The biaxial strain in the (100) plane is varied until the volume per atom of CaSO4 (Cmcm), calculated with PET-OMAD-S in UPET, lies within 0.020 Å³ of 12.722 Å³. Calculations are available only at -0.5, 0, +0.5 and +1 %.

The first result, at 0 %, is 12.632 Å³. So far the result is too low, and stretching a crystal usually gives it more volume. The search therefore continues with +1 %, giving 12.836 Å³. Through the last two results, a straight line meets the target at about +0.44 %, so the next run is at +0.5 %. It gives 12.733 Å³. That lies close enough to the target of 12.722 Å³, and the search stops here.

The table below lists all runs in the order in which they were made.

```
strain (%)  volume per atom (Å³)
0                         12.632
1                         12.836
0.5                       12.733
```